At which share of Zn replaced by Mg does the volume per atom of ZnS (zinc blende) reach 20.91 Å³, to within 0.20 Å³? We answer this with WC calculations in GPAW 26.7.0. We can run the calculations at 0, 25, 50, 75 and 100 %, and at no other settings.

Our first run is at 75 %. It yields 21.70 Å³.

Too high so far, and with one point the direction is unknown. The run at 50 % gives 20.85 Å³.

That is close enough to the target of 20.91 Å³, and the search stops.